## A search through crystals that contain selenium for a wanted value of density

We look for a crystal with a density of 5.2 g/cm³, give or take 0.2 g/cm³, among 14 crystals that contain selenium. The calculations use r2SCAN in the unnamed code and are done for one candidate at a time. For each candidate, the mean atomic mass is known in advance. It is listed here.

| candidate | structure | mean atomic mass (u) |
|---|---|---|
| NaSc2AgTe3Se | P4/mmm | 85 |
| Hg4TeSe2S | P3m1 | 140 |
| MgSe | NiAs type | 52 |
| GaCuTeSe | P4/mmm | 85 |
| KTe2Se6 | R-3m | 85 |
| ZrTiSe4 | P-4m2 | 76 |
| Rb5CuSe3 | P-62m | 81 |
| Pb4Te2SeS | P4/mmm | 149 |
| Zr3HfSe8 | Pmmm | 90 |
| Rb2Se | antifluorite | 83 |
| Mg3ZnTe2Se2 | C2 | 69 |
| ZnGa2Se4 | I-4 | 74 |
| Cd6TeSeS4 | P3m1 | 84 |
| GeSn2Se4 | C2/m | 89 |

Earlier calculations on crystals that contain selenium show that the density mostly increases with the mean atomic mass. This rule, which we apply only to crystals that contain selenium, guides the choice. For the first candidate, Rb5CuSe3, we obtain a density of 3.4 g/cm³. Since the value is too low, we look for a higher mean atomic mass. Zr3HfSe8, at 90 u, gives 6.4 g/cm³. This is too high, so we turn to a crystal with a lower mean atomic mass: Rb2Se, with 83 u. It gives 3.2 g/cm³. The value falls short, which points to a crystal with a higher mean atomic mass. For GeSn2Se4 (mean atomic mass 89 u) the calculation yields 5.7 g/cm³. The result is above the target. The next candidate should have a lower mean atomic mass, so we take Cd6TeSeS4 (84 u) and obtain 5.1 g/cm³. That matches the target of 5.2 g/cm³, and the search is complete.